The question: at which biaxial strain in its plane does the ionisation energy of GaCuBr4 (single layer) reach 5.597 eV, within 0.010 eV? We answer it with optB88-vdW calculations in CP2K 2026.2. Only 0, +1, +2 and +4 % can be used as settings.

The first run is at +4 %. It gives 5.763 eV. The first run used the setting at one end of the range, and its value came out too high. Only settings on one side remain, so +2 % is next. It gives 5.655 eV. The linear estimate from the last two runs is about +0.9 %. We take +1 %, the closest available setting. The result is 5.597 eV. That is close enough to 5.597 eV. We stop here.